Screening crystals that contain lanthanum for a target band gap

The target was a band gap of 3.46 eV, within 0.10 eV, and the candidates were 8 crystals that contain lanthanum. I calculated them one at a time with PBEsol in FLEUR MaX-R8.1. Before these runs, the structures had already been relaxed with PBE. I already had the mean atomic mass for all candidates:

| candidate | mean atomic mass (u) |
|---|---|
| LaYAl2O6 (I-42m) | 38 |
| La2LuAl3O9 (Cmmm) | 45 |
| La2GaFeO6 (R-3) | 50 |
| KLaSn2O6 (Fm-3m) | 51 |
| La4P3N (Pm-3m) | 83 |
| La2WO6 (R-3) | 62 |
| LaZnPt2 (P4/mmm) | 149 |
| Na2LaLuS4 (C2/m) | 61 |

For crystals that contain lanthanum, a higher mean atomic mass had mostly gone with a smaller band gap in earlier results. I chose candidates with that in mind.

First I calculated LaZnPt2. Its band gap was 0.00 eV. Too low, so I moved to a lower mean atomic mass and tried La4P3N, whose mean atomic mass is 83 u. The result was 0.00 eV. The result was below the target, so the next candidate needed a lower mean atomic mass. I chose LaYAl2O6 (38 u), which gave 3.59 eV. From a linear estimate based on the last two results, the target corresponded to a mean atomic mass of roughly 40 u. The closest remaining candidate was La2LuAl3O9, at 45 u, which gave 3.21 eV. No untried candidate had a mean atomic mass between 38 u and 45 u, which is where the results and the search rule placed the crystal we were after. I closed the search at that point. The closest value came from LaYAl2O6, at 3.59 eV.